At which pressure does the electronic permittivity of Si (diamond) come to 13.313, within 0.007? This was determined from PBEsol calculations in VASP 6.6.1. It should be kept in mind that calculations are possible at 0, 1.5, 3, 4.5 and 6 GPa and at no other settings.

Starting at 3 GPa, the result is 13.271. As the result is too low and the direction is not yet clear from one point, 0 GPa was tried as well. This gives 13.364.

From a straight line through the two most recent results, the target should be met near 1.6 GPa. The run was made at 1.5 GPa, the nearest possible setting, giving 13.311. This falls within the tolerance, so the search is complete after three runs.